The goal is to find, among 10 crystals of three elements, one with a minimum direct gap of 4.2 eV ± 0.1 eV. Each candidate is calculated with PBEsol in VASP 6.6.1. Previous calculations provide the formation energy of every candidate, as listed below.

```
candidate  structure  formation energy (eV/atom)
PbTiO3          Amm2                      −2.413
SrZn2P2        P-3m1                      −0.701
Zn2GeO4         Cmmm                      −1.555
SrPbTe2         R-3m                      −1.028
TaInO4         P-4m2                      −2.330
HfSiSe4     I4_1/amd                      −0.729
SrSiN2        P2_1/c                      −1.333
Zr3HfO8        P-43m                      −3.564
Li3AgCl4        R-3m                      −1.499
BaBeTe2         R-3m                      −0.595
```

Previous results for crystals of three elements show formation energy and minimum direct gap moving in opposite directions in most cases, with a higher formation energy usually paired with a smaller minimum direct gap. This guides the selection. We start with Li3AgCl4. Its minimum direct gap comes out as 3.3 eV. That is too low, so a crystal with a lower formation energy comes next: TaInO4, with a formation energy of −2.330 eV/atom. It gives 3.1 eV. The result for TaInO4 moved away from the target, against the rule of thumb, so the formation energy is not all that counts. Since the value is too low, we choose Zr3HfO8, whose formation energy is lower at −3.564 eV/atom. The result is 4.2 eV. The search therefore ends here, with this crystal as the one sought.